For Ga4C3 (R-3m), the biaxial strain in the (0001) plane was sought at which the band gap equalled 1.040 eV to within 0.010 eV. All runs used HSE06 in the unnamed code. No runs could be made outside the settings -1.6, -0.8, 0, +0.8 and +1.6 %.

The first run, at 0 %, gave 1.100 eV. The first value was above the target. A probe at +1.6 % was made next and yielded 1.174 eV.

A straight line through the last two runs reached the target at about -1.30 %. The nearest available setting was -1.6 %, which gave 0.969 eV. A straight-line estimate through the last two results gave roughly -0.49 %. Rounded to the nearest available setting, -0.8 %, this yielded 1.041 eV. That value lay within the tolerance, and the search was closed.